## Tuning the minimum direct gap of MgCd2S3 (P3m1) by biaxial strain in the (0001) plane

The aim was to find the biaxial strain in the (0001) plane at which MgCd2S3 (P3m1) attained a minimum direct gap of 1.33 eV within 0.02 eV. Calculations were performed with WC in GPAW 26.7.0 with local orbitals. The crystal structures had been relaxed with PBEsol before these calculations. Only the settings 0, +1.2, +2.4 and +3.6 % were available for the calculations.

The first run, at 0 %, gave 1.47 eV. With the first result too high at an end of the available range, all remaining candidates lay on a single side. +1.2 % was tried next and gave 1.46 eV. The previous step moved toward the target without reaching it. A run further along, at +2.4 %, yielded 1.38 eV. A linear estimate from the last two runs placed the target near +3.1 %. The run at +3.6 %, the closest available setting, yielded 1.27 eV. No available setting met the target. The target of 1.33 eV lay between the results for +2.4 % and +3.6 %, which are neighbouring settings, but neither result fell within the tolerance. The closest was +2.4 %, with 1.38 eV. Linear interpolation between the two results placed the target at about +2.9 %.

For reference, the complete set of runs is tabulated below in the order of execution.

```
strain (%)  minimum direct gap (eV)
0                              1.47
1.2                            1.46
2.4                            1.38
3.6                            1.27
```